Calculations with PBE+D4 in VASP are run on one candidate at a time to find which of 11 crystals that contain oxygen has a band gap of 3.74 eV, within 0.20 eV. The crystal structures used here had already been relaxed with PBEsol before these calculations were run.

The following table lists the candidates together with their mean atomic masses, which were available beforehand.

<table>
<tr><th>candidate</th><th>structure</th><th>mean atomic mass (u)</th></tr>
<tr><td>MgZnO2</td><td>P4/mmm</td><td>30</td></tr>
<tr><td>Li2HIO</td><td>Pnma</td><td>32</td></tr>
<tr><td>LiCu7O4</td><td>C2/m</td><td>43</td></tr>
<tr><td>Bi2O3</td><td>P2_1/c</td><td>93</td></tr>
<tr><td>MgCd2Hg3O6</td><td>Cm</td><td>79</td></tr>
<tr><td>CaMgC2O6</td><td>R-3</td><td>18</td></tr>
<tr><td>TlCu7O4</td><td>C2/m</td><td>59</td></tr>
<tr><td>Al2GaInO6</td><td>Cm</td><td>33</td></tr>
<tr><td>Si2N2O</td><td>Cmc2_1</td><td>20</td></tr>
<tr><td>In2O3</td><td>C2/m</td><td>56</td></tr>
<tr><td>MgZn6CdO8</td><td>Cm</td><td>41</td></tr>
</table>

The choice of candidates followed a trend seen in earlier results for crystals that contain oxygen, where a higher mean atomic mass mostly comes with a smaller band gap.

The search begins with LiCu7O4, and the calculation gives 0.96 eV. To bring the value up, the search turns to Si2N2O, which has a lower mean atomic mass of 20 u. Its result is 5.04 eV. A linear estimate from the last two results suggests a mean atomic mass of about 27 u. Among the crystals not yet calculated, MgZnO2 is the closest, at 30 u, and its result is 1.62 eV. The search ended after three runs without a match. Taken together, the results so far and the rule that guided the search point to a crystal with a mean atomic mass between 20 u and 30 u, but none of the untried candidates falls in that range. The closest result was that of Si2N2O, at 5.04 eV.